## Which share of Si replaced by Sn sets the density of Si3N4 (P6_3/m) to a given value

The aim is the share of Si replaced by Sn at which Si3N4 (P6_3/m) has a density of 3.8 g/cm³ (tolerance 0.1 g/cm³). Runs were done with r2SCAN in the unnamed code. There are no runs outside 0, 16.7, 66.7, 83.3 and 100 %, so intermediate settings cannot be checked.

At 0 % the result is 3.2 g/cm³. Too low at the extreme setting means the remaining settings are all on one side. The next run uses 16.7 % and returns 3.9 g/cm³. The target was 3.8 g/cm³, and this result is within the tolerance, which ends the search.